# Searching crystals that contain lead for a target formation energy

Which of the 16 crystals that contain lead has a formation energy of -0.59 eV/atom, within 0.10 eV/atom? To answer this, candidates were calculated one after another with PBE in GPAW.

Values of volume per atom for each candidate, taken from earlier calculations, are listed below.

| candidate | structure | volume per atom (Å³) |
|---|---|---|
| Si3Ge2PbC2 | Pm | 17.5 |
| CdPbTe2 | I4/mcm | 30.6 |
| LaTaPb2O6 | R3 | 16.2 |
| PbTiO3 | I4/m | 15.3 |
| Ge3Pb | P6_3mc | 28.4 |
| PbS | rock salt | 27.0 |
| BaNbCrPbO6 | F-43m | 13.0 |
| Ge7SnPb4 | Cm | 30.8 |
| CaCu2PbSe4 | P4/mmm | 24.0 |
| Ge2Pb2Te2SeS | Pmm2 | 29.2 |
| Au2PbSbP | Amm2 | 26.7 |
| HgPbTeSe | Pmm2 | 38.9 |
| SiGe4SnPb2 | Amm2 | 29.3 |
| Zn2GePbO6 | R3 | 11.4 |
| MgSn2PbO6 | R3 | 13.3 |
| MnPbO4 | Cmmm | 12.0 |

Among crystals that contain lead, earlier results show that a larger volume per atom generally goes with a higher formation energy. This trend guided the choice of candidates.

The initial candidate was LaTaPb2O6, whose formation energy came out at -2.27 eV/atom.

The result lies below the target. The next candidate, Ge7SnPb4, has a larger volume per atom (30.8 Å³) and gave 0.23 eV/atom.

Linear estimation from the two most recent results points to a volume per atom of about 26.0 Å³. Among the remaining crystals, Au2PbSbP, with 26.7 Å³, is closest and gave 0.01 eV/atom.

With the result above the target, the search moved to CaCu2PbSe4, whose volume per atom is smaller at 24.0 Å³, and obtained -0.54 eV/atom.

As the value lies within the tolerance, this is the crystal sought, found after four runs.